The aim is a formation energy of -0.641 eV/atom (within 0.040 eV/atom) among 10 crystals of space group I-4m2 that contain selenium. PET-OMat-S calculations in UPET treat one candidate at a time. From earlier calculations, the mean nearest-neighbour distance of every candidate is already known and is given in the following table.

| candidate | mean nearest-neighbour distance (Å) |
|---|---|
| InGeBiSe4 | 2.83 |
| Mg4CdSe5 | 2.61 |
| Zn5TeSe2S2 | 2.45 |
| GaGeSbSe4 | 2.64 |
| Zn4CdSe3S2 | 2.44 |
| Cd2HgTe2Se | 2.79 |
| Cd5TeSe2S2 | 2.66 |
| Al2CuAsSe2 | 2.44 |
| Mg3Se2S | 2.54 |
| Zn5TeSe4 | 2.51 |

The choice of candidates relies on a trend from earlier results for crystals of space group I-4m2 that contain selenium: a larger mean nearest-neighbour distance mostly goes with a higher formation energy.

The calculation for Cd5TeSe2S2 comes first and returns -0.586 eV/atom. Next is GaGeSbSe4, whose mean nearest-neighbour distance of 2.64 Å is smaller. Its result is -0.180 eV/atom. This departure for GaGeSbSe4 shows that mean nearest-neighbour distance does not fully determine the outcome. We continue with the remaining candidates. Since the value is too high, Zn4CdSe3S2 is tried next, having a smaller mean nearest-neighbour distance of 2.44 Å. It yields -0.714 eV/atom. The linear estimate for mean nearest-neighbour distance is about 2.47 Å. Of the remaining candidates, Zn5TeSe2S2 (2.45 Å) is nearest and returns -0.680 eV/atom. This identifies the crystal sought, which concludes the search.